The question here is which of 10 crystals that contain zinc has a formation energy of -2.1843 eV/atom, within 0.0600 eV/atom. The formation energy was calculated with MACE-MPA-0 in MACE, for one candidate at a time. From earlier calculations, the volume per atom of each candidate is known. We list these values here.

| candidate | structure | volume per atom (Å³) |
|---|---|---|
| Zr4Zn3SnO12 | Im-3 | 12.556 |
| Zn6CuO7 | Imm2 | 12.384 |
| CaZn5O6 | P31m | 13.184 |
| EuZn2AlPt | Imm2 | 19.724 |
| ZnHg2S3 | P3m1 | 24.717 |
| MgZn7S8 | P3m1 | 20.615 |
| Zn4SiS6 | Cc | 20.369 |
| ZnBe2CdO4 | Pm | 10.166 |
| ZnBeO2 | Cm | 9.397 |
| Mg3ZnS4 | P-43m | 22.436 |

In earlier results for crystals that contain zinc, the volume per atom and the formation energy mostly rise together, so that a larger volume per atom goes with a higher formation energy. We use this to pick candidates.

The search begins with ZnBe2CdO4. Its formation energy is -1.9537 eV/atom. This is above the target, so we turned to ZnBeO2, whose volume per atom of 9.397 Å³ is smaller. Its result is -2.1812 eV/atom. The search is complete: this is the crystal being looked for.